# Formation energy across crystals that contain vanadium: progress toward a match

We set out to find which of 14 crystals that contain vanadium has a formation energy of -0.751 eV/atom, within 0.040 eV/atom, calculating the formation energy with PBE in VASP for one candidate at a time.

We started from the known mean atomic mass of all candidates, given in the table below.

<table>
<tr><th>candidate</th><th>structure</th><th>mean atomic mass (u)</th></tr>
<tr><td>Nb4VC2N3</td><td>P-6m2</td><td>48.9</td></tr>
<tr><td>TiNbV2Si8</td><td>Pmm2</td><td>38.9</td></tr>
<tr><td>V5B2As</td><td>I4/mcm</td><td>43.9</td></tr>
<tr><td>Ho9V4Ge</td><td>P6_3/mmc</td><td>125.8</td></tr>
<tr><td>V2Cu3Sb4</td><td>P6_3/mmc</td><td>86.6</td></tr>
<tr><td>VSiGe</td><td>F222</td><td>50.6</td></tr>
<tr><td>Pr2V6AsP4</td><td>I4/mmm</td><td>60.5</td></tr>
<tr><td>Hf2TiVSe8</td><td>Pm</td><td>90.6</td></tr>
<tr><td>Tm2Hf2V4Si7</td><td>I4/mmm</td><td>73.0</td></tr>
<tr><td>TiV2WN4</td><td>Pmm2</td><td>48.7</td></tr>
<tr><td>V4Rh4Si6Ge</td><td>I4/mmm</td><td>57.1</td></tr>
<tr><td>TaV4RuO12</td><td>Cmmm</td><td>37.7</td></tr>
<tr><td>V3Co3W6C2</td><td>Imm2</td><td>104.0</td></tr>
<tr><td>V5Ga2Sn</td><td>Fmmm</td><td>64.1</td></tr>
</table>

Among crystals that contain vanadium, a higher mean atomic mass has generally gone together with a higher formation energy in earlier results, so the search was steered accordingly. The search opened with V4Rh4Si6Ge, which gave -0.519 eV/atom. The result was too high. We therefore chose a candidate with a lower mean atomic mass, TiV2WN4 with 48.7 u, and obtained -1.098 eV/atom. A straight line through the last two results puts the target at a mean atomic mass of about 53.7 u. Of the remaining candidates, VSiGe comes nearest with 50.6 u, and it gave -0.258 eV/atom. With the value above the target, we moved to Nb4VC2N3, whose mean atomic mass of 48.9 u is lower, and found -0.779 eV/atom. With this result the sought crystal had been found, and no further candidates were examined.